The goal is a density of 16.47 g/cm³, within 0.50 g/cm³. The candidates are 15 crystals of space group P-62m. We compute them one by one using PBEsol in Quantum ESPRESSO 7.5.

For each candidate, the mean atomic mass is already known. Here it is:

| candidate | mean atomic mass (u) |
|---|---|
| Pt6Si2Ge | 144.36 |
| Fe2P | 47.55 |
| NbCrGe | 72.51 |
| Pt2Si | 139.41 |
| Zr6Al2Co | 73.36 |
| Ti3Co3Si2Ge | 49.91 |
| ZrRuSi | 73.46 |
| Ta2VN3 | 75.81 |
| YMgTl | 105.86 |
| Ba2H3NO6 | 32.31 |
| Mn2NiPdSb2 | 86.42 |
| TaMnSi | 87.99 |
| K5NaSe3 | 50.60 |
| TiOsP | 89.69 |
| Ta2WN3 | 97.96 |

We can lean on earlier results for crystals of space group P-62m. In those, the density is mostly higher where the mean atomic mass is higher. So we pick candidates with that in mind.

Take Fe2P first. It gives 7.39 g/cm³. That is too low. So we want a crystal whose mean atomic mass is higher. We take YMgTl, with a mean atomic mass of 105.86 u. It gives 7.14 g/cm³. The rule of thumb fails for YMgTl. Its result is further from the target. The mean atomic mass is only part of the picture. We fell short. So we pick Pt6Si2Ge, which has a higher mean atomic mass of 144.36 u. The result is 16.37 g/cm³. That is close enough to the target. This crystal is the one, and it took three runs to find.